## Finding the biaxial strain in the (100) plane at which Ga2In3As5 (I-4m2) reaches a target mean nearest-neighbour distance

We sought the biaxial strain in the (100) plane at which the mean nearest-neighbour distance of Ga2In3As5 (I-4m2) reaches 2.5855 Å, within 0.0010 Å, using PBE calculations in VASP. Only the settings -1.5, -1, -0.5 and 0 % are accessible in the present set of runs.

The first run, at 0 %, gives 2.5922 Å. At this stage the result was too high. It is known that stretching a crystal usually moves its atoms apart, so −1 % was chosen next, giving 2.5776 Å. The linear estimate from the last two runs is about −0.46 %. Choosing the nearest setting, −0.5 %, gives 2.5853 Å. No further settings were tried, as this value falls within the tolerance. The search thus required three runs.

All calculations from this search appear in the following table, in the order in which they were run.

```
strain (%),mean nearest-neighbour distance (Å)
0,2.5922
-1,2.5776
-0.5,2.5853
```